The aim is to identify, among 10 crystals that contain sulfur, a crystal whose effective electron mass is 0.498 mₑ within 0.020 mₑ. Candidates are calculated sequentially with RPBE, using VASP 6.6.1. The crystal structures had been relaxed beforehand with PBEsol. Values of band gap for the candidates, as obtained in earlier calculations, are collected below.

```json
[
  {"candidate": "SiSnS4", "structure": "C2", "band gap (eV)": 1.792},
  {"candidate": "Ca6SeSO4", "structure": "P-3m1", "band gap (eV)": 1.213},
  {"candidate": "ZrS2", "structure": "Pca2_1", "band gap (eV)": 0.941},
  {"candidate": "Pb5Te2Se2S", "structure": "R3m", "band gap (eV)": 0.509},
  {"candidate": "Tl3AsSe2S", "structure": "Cm", "band gap (eV)": 0.446},
  {"candidate": "Cs2PbS3", "structure": "Cmcm", "band gap (eV)": 0.646},
  {"candidate": "Tl3AsS3", "structure": "R3m", "band gap (eV)": 0.860},
  {"candidate": "BaB2S4", "structure": "Cc", "band gap (eV)": 2.712},
  {"candidate": "Na2SO4", "structure": "Fddd", "band gap (eV)": 5.423},
  {"candidate": "Hf4SeS7", "structure": "R3m", "band gap (eV)": 0.480}
]
```

Among crystals that contain sulfur, a larger band gap has in earlier results mostly gone with a larger effective electron mass, and the choice is made accordingly. For the first candidate, Hf4SeS7, the effective electron mass comes out as 0.280 mₑ. The result is too low. The next candidate therefore has a larger band gap: Ca6SeSO4, at 1.213 eV, which gives 0.489 mₑ. The value is within the tolerance of the target, so this is the crystal that was looked for, and two runs were needed.